### Setting the minimum direct gap of GaCuO2 (R-3m) by varying the biaxial strain in the (10-10) plane

We determine the biaxial strain in the (10-10) plane at which GaCuO2 (R-3m) has a minimum direct gap of 3.48 eV. The tolerance is 0.01 eV. Calculations use evGW0@PBEsol as implemented in VASP. The crystal structures were relaxed beforehand with HSE06. Calculations are available only at -0.5, 0, +0.5 and +1 %.

At 0 %, the first calculation yields 3.55 eV.
The result lies above the target. A second run at -0.5 % is needed to find the direction. It yields 3.62 eV.
A linear estimate from the last two runs points to about +0.50 %. We run the closest available setting, +0.5 %. This yields 3.48 eV.
This is within the tolerance, so no further run is needed.